### Searching crystals of the CdI2 type for a crystal with a chosen lattice parameter a

Among 8 crystals of the CdI2 type, the search looks for one whose lattice parameter a comes to 3.75 Å, give or take 0.02 Å, calculating candidates one by one with r2SCAN+rVV10 in the unnamed plane-wave code.

The following table gives the known mean atomic mass for every candidate.

```
candidate  mean atomic mass (u)
NiO2                      30.23
CoI2                     104.24
Ag2O                      77.25
NbSe2                     83.62
MoSe2                     84.63
CoCl2                     43.28
CoBr2                     72.91
ZrS2                      51.78
```

In earlier calculations on crystals of the CdI2 type, a higher mean atomic mass has mostly been accompanied by a larger lattice parameter a, which gives the search a sensible direction.

First in line is Ag2O, with a calculated lattice parameter a of 3.14 Å.

The value lies below the target. A higher mean atomic mass is needed, and CoI2, with 104.24 u, gives 4.01 Å.

Since the value is above the target, the search moves to a crystal with a lower mean atomic mass, namely MoSe2 (84.63 u), which gives 3.30 Å.

After three runs, the search ends without a match. Judging by the results gathered so far and the rule that steered the search, the crystal we are looking for should have its mean atomic mass somewhere between 84.63 u and 104.24 u, yet none of the candidates still untried falls in that window. The nearest result came from CoI2, at 4.01 Å.